Finding the biaxial strain in the (0001) plane that gives B2SbN (P3m1) a target mean nearest-neighbour distance

This search asks at which biaxial strain in the (0001) plane the mean nearest-neighbour distance of B2SbN (P3m1) reaches 1.7999 Å, within 0.0010 Å. PBE calculations in SIESTA 5.4.2 answer it. For this question, the data set offers runs at -1, 0, +1 and +2 % and nowhere else.

At 0 %, the first calculation yields 1.8062 Å. So far the result is too high. Because stretching a crystal usually moves its atoms apart, the next run uses -1 % and obtains 1.7994 Å. This value falls within the tolerance of the target, so the search ends here after two runs. Interpolated between the runs, exactly 1.7999 Å corresponds to about -0.93 %.